## Looking through crystals of three elements for the right minimum optical phonon frequency

The task is to pick out, from 12 crystals of three elements, one with a minimum optical phonon frequency of 32 cm⁻¹ within 3 cm⁻¹. The candidates are calculated singly with SevenNet-l3i5 in SevenNet. The table below collects the bulk modulus of each candidate, taken from earlier calculations.

```
candidate  structure  bulk modulus (GPa)
Co2Ni5Pt      P4/mmm              245.39
Zr2TeN          Pmm2              125.60
Zr2HfN3         Immm              250.87
Ti6P5C          P2/m              142.91
HfTiN         Pmn2_1              186.93
Ti2Se2O        P-6m2               92.87
NbRu3O8         Cmmm              249.97
YAgO2           R-3m              105.55
SrAlP         P4/nmm               44.15
PdIrSi2       P2_1/m              157.28
Al2InSb3        P3m1               41.96
Mg4Cd3O7        R-3m              146.86
```

Among crystals of three elements, a higher bulk modulus has mostly gone with a higher minimum optical phonon frequency in earlier results, so that is our guide here.

1. Our first calculation, for Ti6P5C, gives 66 cm⁻¹.
2. Too high. Going to a lower bulk modulus, we tried SrAlP (44.15 GPa) and got 52 cm⁻¹.
3. That is too high, so we moved to a crystal with a lower bulk modulus: Al2InSb3, at 41.96 GPa. It gives 32 cm⁻¹.

This crystal meets the target of 32 cm⁻¹, which completes the search.